## Finding a crystal of the right formation energy among crystals that contain silver

Using r2SCAN+D3(BJ) in the unnamed plane-wave code, we calculate the formation energy of 12 crystals that contain silver one at a time until one reaches -1.6525 eV/atom, within 0.0700 eV/atom. For each candidate, the mean atomic mass is known in advance, as the following table shows.

```
candidate        structure  mean atomic mass (u)
LiAgAuSn             F-43m                 107.6
Ga2CuAgTe2Se2           C2                  90.5
AlAgTe2               P3m1                  97.5
In4CuAg               I422                 105.1
GaAg2BSe2S2             C2                  64.8
ScAgO2              P4/mmm                  46.2
AlGa2Ag3O6            C2/m                  48.8
Zn2AlAgSe2S2          Fmm2                  61.0
InAg6Sn             P4/mmm                 110.1
AgSe           zinc blende                  93.4
Ag4BrCl3             P-43m                  77.2
Ag2SnSeS2           Cmc2_1                  79.6
```

For crystals that contain silver, earlier results indicate that the mean atomic mass and the formation energy mostly rise together, with a higher mean atomic mass going with a higher formation energy. We let this guide the search.

1. The first candidate is Ag2SnSeS2, whose formation energy comes out at -0.3262 eV/atom.
2. Since the result is above the target, we turn to a crystal with a lower mean atomic mass, namely ScAgO2 (46.2 u). It gives -1.8225 eV/atom.
3. On a straight line through the last two points, the target corresponds to a mean atomic mass of about 50.0 u. We therefore take AlGa2Ag3O6, whose mean atomic mass of 48.8 u is the closest left, and obtain -1.6947 eV/atom.

This is the crystal we were looking for, so the search ends here after three runs.